The aim was to find the strain along [111] under uniaxial stress for which the volume per atom of Si (diamond) equals 20.726 Å³ to within 0.020 Å³. To this end, SCC-DFTB calculations were run with DFTB+. The accessible settings are restricted to 0, +1, +2 and +3 %, and no runs are possible at any other value.

The search was started at +1 %. The result was 20.467 Å³. A value that is too low has been obtained up to this point. Since stretching a crystal usually gives it more volume, the setting +2 % is selected next, and the result is 20.595 Å³. A linear estimate from the two most recent runs gives about +3.0 %. Since +3 % is the nearest available setting, it was used. The result was 20.724 Å³. This lies within the tolerance, and the search is ended.